We are looking for a crystal among 9 films with (100) faces whose work function is 4.53 eV to within 0.04 eV. The work function is calculated for one candidate after another, using PBE in CP2K.

We begin with what earlier calculations tell us: the mean nearest-neighbour distance of every candidate, shown in the table below.

```
candidate       crystal structure                     film  mean nearest-neighbour distance (Å)
NiPtGe2(100)               Pmn2_1                    7.2 Å                                 2.42
RuAs2(100)                   Pnnm                    8.2 Å                                 2.43
CdPtPb(100)                P4/nmm                   14.2 Å                                 2.79
SrNi2Ge2(100)              I4/mmm                    6.3 Å                                 2.51
HfTi2Si3(100)                   –  11 Å, Hf at the surface                                 2.68
GeSn(100)                    Fmmm                    5.5 Å                                 2.72
HfTiSi3Ge(100)                  –   9 Å, Ge at the surface                                 2.58
CoPdSi2(100)                 P2_1                   13.8 Å                                 2.39
Nb2ReW3(100)                    –  10 Å, Re at the surface                                 2.67
```

For films with (100) faces, earlier results show that the mean nearest-neighbour distance and the work function mostly move in opposite directions, so that a larger mean nearest-neighbour distance goes with a smaller work function. We used this trend to pick the next candidate.

First we calculate NiPtGe2(100), which gives 4.69 eV. The result is above the target. Following the rule of thumb, we turn to a larger mean nearest-neighbour distance and try SrNi2Ge2(100) (2.51 Å), which gives 3.66 eV. A straight line through the last two results puts the target at a mean nearest-neighbour distance of about 2.43 Å. Of the candidates left, RuAs2(100) comes nearest, with 2.43 Å, and it gives 4.65 eV. In all, three runs were made. Read together with the rule behind the search, their results put the mean nearest-neighbour distance of the wanted crystal between 2.43 Å and 2.51 Å. No remaining candidate has a mean nearest-neighbour distance in that range, so the search ends without a result. The closest was RuAs2(100), at 4.65 eV.